**A target basal-plane phonon-limited resistivity at 300 K among crystals of three elements**

Target: a basal-plane phonon-limited resistivity at 300 K of 15.71 μΩ cm, within 1.00 μΩ cm, among 14 crystals of three elements. Each candidate is calculated in turn using PBEsol in the unnamed plane-wave code.

Below is the Drude plasma energy of each candidate, taken from earlier calculations.

```
candidate  structure  Drude plasma energy (eV)
CaGaN         P4/nmm                     4.159
MoSiGe          I4mm                     2.280
VW2N3            R32                     6.322
LaRh2Ge2      I4/mmm                     3.984
TiCu2Ag        I-4m2                     3.888
TiNbC2        P4/mmm                     5.932
AlGaRu2       P4/mmm                     7.338
VMoC            P3m1                     5.144
Al2CuRh         P3m1                     6.312
HfNbGe2       P4/mmm                     4.315
LaRu2Ge2      I4/mmm                     4.125
In2AsP          R-3m                     6.703
CaPd2P2       I4/mmm                     5.080
InCuAu2       P4/mmm                     8.409
```

Among crystals of three elements, a higher Drude plasma energy has mostly gone with a lower basal-plane phonon-limited resistivity at 300 K in earlier results. The choice follows this.

A first calculation, for TiCu2Ag, gives 27.38 μΩ cm.

Too high, so the search moves to a higher Drude plasma energy and takes CaPd2P2, with 5.080 eV. The result is 27.38 μΩ cm.

Above target. Next is Al2CuRh, whose Drude plasma energy is higher, at 6.312 eV. It returns 11.31 μΩ cm.

Drawing a straight line through the last two points gives a Drude plasma energy of roughly 5.975 eV. Nearest among the rest is TiNbC2 (5.932 eV), yielding 16.52 μΩ cm.

The search ends with this crystal, which meets the target after four runs.